Using SIESTA with AM05, I determine at which biaxial strain in the (010) plane the mean nearest-neighbour distance of CsYCdSe3 (Cmcm) is 2.8522 Å, to within 0.0010 Å. My calculations are restricted to the settings -2, -1, 0, +1 and +2 %, so I cannot evaluate any value in between.

My first calculation is at 0 %, with a result of 2.8460 Å. So far the value is too low. It is known that stretching a crystal usually moves its atoms apart. I therefore choose +1 % as the next setting and obtain 2.8515 Å. That meets the target of 2.8522 Å within the tolerance, and the search ends after two runs.